**Searching among crystals that contain antimony for a chosen effective electron mass**

Our question is which of 10 crystals that contain antimony has an effective electron mass of 0.318 mₑ, allowing a tolerance of 0.030 mₑ. We calculate the effective electron mass with r2SCAN+rVV10 in VASP, one candidate after another. We can draw on earlier calculations here, since they give the band gap of every candidate. The table that follows summarizes them.

```
candidate      structure  band gap (eV)
Ge2Sb2S5           P-3m1            0.5
Al2GaSb3            Imm2            1.0
Na3SbO4            P-43n            2.9
ScGeSbS4             R3m            0.6
LiLuRhSb           F-43m            0.8
AlB2SbN2              Cm            0.5
TaSn2SbO6           Pmm2            1.1
ScGe2SbTe5          P3m1            0.4
TiCoSb      half-Heusler            1.2
GeSnSb4Te8          C2/m            0.3
```

To choose among the candidates, we rely on earlier results for crystals that contain antimony. In those, a larger band gap has mostly been accompanied by a larger effective electron mass.

For Na3SbO4, the first candidate, the result is 0.421 mₑ. To bring the value down toward the target, we pick a crystal with a smaller band gap, namely TiCoSb with 1.2 eV. It yields 1.986 mₑ. For TiCoSb the rule of thumb fails, since the value moved away from the target. We keep in mind that the band gap is not all that counts and continue. Since the result is too high, the next candidate should have a smaller band gap. GeSnSb4Te8, at 0.3 eV, gives 0.095 mₑ. A linear estimate from the last two results gives a band gap of about 0.4 eV. The closest remaining candidate is ScGe2SbTe5, at 0.4 eV. The result is 0.333 mₑ. ScGe2SbTe5 meets the target with 0.333 mₑ, so the search ends after four runs.